# Tuning the density of W3Si5Ge (Cm) by share of W replaced by Mo

For W3Si5Ge (Cm), the share of W replaced by Mo is sought at which the density equals 10.367 g/cm³ to within 0.200 g/cm³. The calculations employ PET-OMAD-S and were run in UPET 0.3.1. The runs are restricted to 0, 33.3, 66.7 and 100 %, and no other settings are available.

The initial run was made at 33.3 % and produced 9.185 g/cm³. The value falls short of the target, but from one run it cannot be told which way to go. A second calculation at 100 % was carried out for this reason and yielded 6.833 g/cm³. The last step went in the wrong direction, so the next run was made on the other side, at 0 %. It gave 10.349 g/cm³. The result is within the tolerance, so no further runs are required.

All of the runs discussed in this section are collected below in chronological order.

| share replaced (%) | density (g/cm³) |
|---|---|
| 33.3 | 9.185 |
| 100 | 6.833 |
| 0 | 10.349 |